Among crystals that contain sulfur, a crystal with a given band gap

To find which of 12 crystals that contain sulfur reaches a band gap of 1.937 eV within 0.100 eV, calculations with PBE0@PBE in GPAW 26.7.0 are made candidate by candidate. Structural relaxation preceded these calculations and was done with r2SCAN+D3(BJ). Listed below is the mean atomic mass of every candidate, which is known in advance.

| candidate | structure | mean atomic mass (u) |
|---|---|---|
| H2S | P4_2nm | 11.4 |
| Ga4Te3S | Cm | 86.7 |
| As4TeSeS4 | Imm2 | 63.4 |
| Zn3Bi2S2Cl8 | C2/m | 64.1 |
| HfSnSe2S2 | P3m1 | 86.5 |
| ZrPtS4 | P2/m | 69.1 |
| SnS2 | I-42d | 60.9 |
| SiSnSe3S | P3m1 | 69.3 |
| Li2S | rutile | 15.3 |
| BiSI | Pnma | 122.6 |
| WMoSe2S2 | Cm | 83.6 |
| Al4Se3S | P3m1 | 47.1 |

Among crystals that contain sulfur, a higher mean atomic mass has mostly gone with a smaller band gap in earlier results, and this guides the search.

Calculated first, Al4Se3S gives 2.563 eV. Next, because the value is too high, comes SnS2, whose mean atomic mass of 60.9 u is higher. Its result is 3.464 eV. The result for SnS2 went the wrong way, which shows that the mean atomic mass is not the only thing that counts. The search continues from here. With the result above the target, Ga4Te3S is chosen for its higher mean atomic mass of 86.7 u. It gives 1.609 eV. A straight line through the last two results puts the target at a mean atomic mass of about 82.1 u. Of those left, WMoSe2S2 comes nearest (83.6 u), and it gives 2.051 eV. Since the result is too high, the next candidate has a higher mean atomic mass. This is HfSnSe2S2, at 86.5 u, and it gives 2.011 eV. The crystal thus meets the target within the tolerance, and the search ended.